**Thickness of a film with (001) faces as a control on the ionisation energy of ZnO (rock salt)**

At which thickness of a film with (001) faces would the ionisation energy of ZnO (rock salt) come to 5.107 eV, within 0.004 eV? We answered this with PBE runs in CP2K. All structures had first been relaxed with PBEsol. The available runs covered 4.3, 8.5, 12.8 and 17.1 Å and no other settings.

We started at 17.1 Å, which gave 5.094 eV. Because the first run, at an extreme setting, already gave a value that was too low, the search could only move in one direction. 12.8 Å came next and gave 5.105 eV. It was within the tolerance, so the search stopped there.